This search finds the share of Se replaced by Te for which the volume per atom of Zn2Cd2SeS3 (P3m1) equals 23.685 Å³ within 0.070 Å³. Calculations: r2SCAN, VASP 6.6.1. We can only run the calculations at 0, 33.3, 66.7 and 100 %.

At 0 %, the first run gives 23.240 Å³. After a first run at the end of the range that came out too low, only one direction is left. 66.7 % gives 24.178 Å³. A straight line through the last two points gives about 32 %. The nearest available setting is 33.3 %. It yields 23.706 Å³. The result meets the tolerance. We stop here.